**PtS (P4_2/mmc): volume per atom as controlled by biaxial strain in the (001) plane**

Target: a volume per atom of 18.72 Å³ ± 0.04 Å³ for PtS (P4_2/mmc). The setting varied is biaxial strain in the (001) plane, and each run is a SevenNet-0 calculation in SevenNet. The available settings are limited to -2, -1, 0, +1 and +2 %.

At 0 %, the starting point, the result is 19.15 Å³. The value so far is too high. Since stretching a crystal usually gives it more volume, the next run used -2 %, which gave 18.74 Å³. The value is accepted, being within the tolerance, and the search ends.